## Finding the biaxial strain in the (0001) plane that gives Ga2InSbAs2 (P3m1) the wanted mean nearest-neighbour distance

At which biaxial strain in the (0001) plane does the mean nearest-neighbour distance of Ga2InSbAs2 (P3m1) reach 2.583 Å, within 0.002 Å? I ran PBEsol calculations in GPAW to find out. Calculations were possible at 0, +1.5, +3 and +4.5 %, and at no other settings.

Run 1 at 0 % comes out at 2.537 Å. Stretching a crystal usually moves its atoms apart. Given that the value is too low, +3 % is the sensible next setting, and it gives 2.571 Å. A straight line through the last two runs reaches the target at about +4.1 %. The nearest available setting is +4.5 %, which gives 2.583 Å. That meets the target of 2.583 Å within the tolerance. The search is finished.

For reference, these are all the runs from this search, in the order they were carried out.

| strain (%) | mean nearest-neighbour distance (Å) |
|---|---|
| 0 | 2.537 |
| 3 | 2.571 |
| 4.5 | 2.583 |